## Controlling the mean nearest-neighbour distance of KTaO3 (cubic perovskite) by strain along [111] under uniaxial stress

Calculations with PBE in the unnamed code serve to find the strain along [111] under uniaxial stress that brings the mean nearest-neighbour distance of KTaO3 (cubic perovskite) to 2.166 Å, to within 0.002 Å. Calculations are available only at -4.5, -3, -1.5 and 0 %, so the answer must be chosen from these settings.

The search begins at -3 % with a value of 2.163 Å. The value so far is too low. Since stretching a crystal usually moves its atoms apart, the next run uses 0 %, which gives 2.179 Å.

Since the runs at -3 % and 0 % bracket the target, -1.5 % is tried next and gives 2.171 Å. The search ends without a match. Neighbouring settings -3 % and -1.5 % give results on either side of 2.166 Å, neither within the tolerance. Of the two, -3 % comes closest with 2.163 Å. Interpolating linearly between them gives about -2.4 % for the target.

A complete list of the runs, in the order they were made, appears in the table below.

| strain (%) | mean nearest-neighbour distance (Å) |
|---|---|
| -3 | 2.163 |
| 0 | 2.179 |
| -1.5 | 2.171 |